The share of Se replaced by S at which the mean nearest-neighbour distance of WSe2 (single layer) equals 2.536 Å within 0.006 Å is sought. Calculations are carried out with PBEsol in GPAW. Runs are possible at the following settings only: 0, 25, 50, 75 and 100 %.

The search is started at 100 %, where 2.407 Å is found. With the first run made at a limit of the range and its value too low, settings on only one side are left for consideration. 75 % is selected next. The result is 2.428 Å. Since the last change brought the value closer but not yet to the target, a run at 25 %, beyond the previous setting, is carried out and yields 2.503 Å. A linear estimate places the target at about 3 %. Since 0 % is the nearest setting available, the next run is made there, with a result of 2.536 Å. This result is accepted as within the tolerance, and the search is concluded.